# Screening of crystals of space group P3m1 that contain sulfur with respect to maximum zone-centre phonon frequency without LO shift

The aim was to find which of 15 crystals of space group P3m1 that contain sulfur has a maximum zone-centre phonon frequency without LO shift of 611.40 cm⁻¹ to within 10.00 cm⁻¹. Candidates were calculated one after another with UPET 0.3.1 at the PET-MAD-S 1.6+D3(BJ) level. Earlier calculations provide the bulk modulus for every candidate. These values are given below.

| candidate | bulk modulus (GPa) |
|---|---|
| TiSn2Se2S4 | 39.6 |
| Hf4SeS7 | 35.5 |
| Al2CS | 99.7 |
| Ga8Se7S | 34.7 |
| Sn3Se2S4 | 39.1 |
| TiSnSe3S | 39.2 |
| Zn2TeS | 60.8 |
| ZrHf2Se3S3 | 33.2 |
| Mg3CdSeS3 | 57.5 |
| Sn4Te3SeS4 | 31.3 |
| Zn3BeS4 | 81.8 |
| HfGeSeS3 | 36.2 |
| Mg3Se2S | 51.5 |
| Zr2HfSe3S3 | 36.6 |
| Ga3InS4 | 37.8 |

The choice of the next candidate was based on earlier results for crystals of space group P3m1 that contain sulfur, according to which a higher bulk modulus is mostly accompanied by a higher maximum zone-centre phonon frequency without LO shift. The calculation for Mg3CdSeS3, chosen as the first candidate, yielded 400.81 cm⁻¹. The value being below the target, the next candidate was Al2CS, which has a higher bulk modulus (99.7 GPa). It gave 749.24 cm⁻¹. Fitting a straight line to the last two results pointed to a bulk modulus of about 83.0 GPa. Next was Zn3BeS4, with 81.8 GPa, the nearest available. Result: 608.92 cm⁻¹. This crystal is therefore the one that was sought, and the search was ended.